The aim is the biaxial strain in the (10-10) plane at which the band gap of SiO2 (P6_222) comes to 5.45 eV, within 0.02 eV. The runs use PBEsol in ABINIT. No setting other than -1, 0, +1 and +2 % can be run.

Starting at 0 %, the value is 5.58 eV.

Above the target, and with one run the way to go is unclear. The run at +2 % gives 5.41 eV.

The target sits between the runs at 0 % and +2 %. The run at +1 % in between gives 5.51 eV.

The settings +1 % and +2 % are neighbours, and the target of 5.45 eV falls between their results. Neither is within tolerance. The best available is +2 %, with 5.41 eV. Interpolation between the two suggests about +1.6 %.

The table gives every run from this text, in order of execution.

| strain (%) | band gap (eV) |
|---|---|
| 0 | 5.58 |
| 2 | 5.41 |
| 1 | 5.51 |